Calculations with PBE in GPAW are used to find the pressure at which GaAl3N4 (Pm-3m) has a minimum direct gap of 2.12 eV, to within 0.02 eV. The crystal structures had been relaxed with PBEsol before these calculations. At settings other than 0, 3, 6, 9 and 12 GPa, no runs could be done.

We start at 6 GPa, which gives 2.23 eV.

Too high so far, and with only one run the direction is not known. A second run at 3 GPa gives 2.13 eV. The result lies close enough to 2.12 eV to count as a match, and the search stopped here.